**Candidates among films that contain magnesium with a prescribed ionisation energy**

To find a crystal with an ionisation energy of 6.38 eV (tolerance 0.06 eV) among 11 films that contain magnesium, we calculated candidates individually with LAK in VASP. Structural relaxation had been carried out beforehand with PBEsol. Earlier calculations provide the band gap for every candidate, as given below.

<table>
<tr><th>candidate</th><th>crystal structure</th><th>film</th><th>band gap (eV)</th></tr>
<tr><td>MgWO4(001)</td><td>P2/c</td><td>4.9 Å</td><td>5.0</td></tr>
<tr><td>MgGe3SnO8(100)</td><td>–</td><td>10 Å, Sn at the surface</td><td>4.0</td></tr>
<tr><td>Mg2TeS(11-20)</td><td>–</td><td>9 Å, S at the surface</td><td>3.5</td></tr>
<tr><td>MgO(11-20)</td><td>P6_3/mmc</td><td>8.7 Å</td><td>3.6</td></tr>
<tr><td>Mg3ZnSnO5(100)</td><td>–</td><td>9 Å, Sn at the surface</td><td>1.1</td></tr>
<tr><td>NaMgAs(001)</td><td>P4/nmm</td><td>14.2 Å</td><td>1.7</td></tr>
<tr><td>Mg2AsCl(11-20)</td><td>R3m</td><td>8.7 Å</td><td>1.4</td></tr>
<tr><td>MgSnN2(11-20)</td><td>P3m1</td><td>6.8 Å</td><td>0.9</td></tr>
<tr><td>CaMgTe2(11-20)</td><td>P3m1</td><td>7.1 Å</td><td>2.9</td></tr>
<tr><td>MgCdSeS(11-20)</td><td>R3m</td><td>8.3 Å</td><td>2.9</td></tr>
<tr><td>Mg3ZnSn2O6(100)</td><td>–</td><td>13 Å, Sn at the surface</td><td>2.1</td></tr>
</table>

Among films that contain magnesium, a larger band gap has mostly gone with a higher ionisation energy in earlier results. The search was guided by this relation.

The first candidate, CaMgTe2(11-20), gives an ionisation energy of 5.49 eV.

With the value below the target, we turned to MgO(11-20), whose band gap is larger at 3.6 eV, giving 5.64 eV.

The result falls short of the target. Moving to a larger band gap, we calculated MgGe3SnO8(100) (4.0 eV) and obtained 6.35 eV.

The search among crystals stopped here, with the sought crystal identified after three runs.